A set maximum zone-centre phonon frequency without LO shift sought among crystals of three elements

Calculations with PET-OMAD-S in UPET were run on 11 crystals of three elements, one at a time, to find one whose maximum zone-centre phonon frequency without LO shift reached 137.8 cm⁻¹ within 20.0 cm⁻¹. The bulk modulus of each candidate was already known from earlier calculations:

| candidate | bulk modulus (GPa) |
|---|---|
| In4CuAg (I422) | 66 |
| Ti2MoN3 (I4/mmm) | 274 |
| LiCdN (half-Heusler) | 93 |
| W3Mo5N8 (P-3m1) | 355 |
| TaNb2C3 (I4/mmm) | 287 |
| Zr2SiC (Pmc2_1) | 174 |
| AuSbTe2 (R3m) | 65 |
| ZrIrSi3 (I4mm) | 159 |
| Sc5PN4 (C2/m) | 148 |
| WBiP (Pmn2_1) | 116 |
| TaNbN2 (Pc) | 306 |

Guide for the choice: in earlier results for crystals of three elements, those with a higher bulk modulus mostly also had a higher maximum zone-centre phonon frequency without LO shift. The search began with WBiP. Result: 411.2 cm⁻¹. Above target, so the search went to AuSbTe2, whose bulk modulus of 65 GPa is lower. Result: 137.5 cm⁻¹. The value fell within the tolerance, so the search ended with this crystal.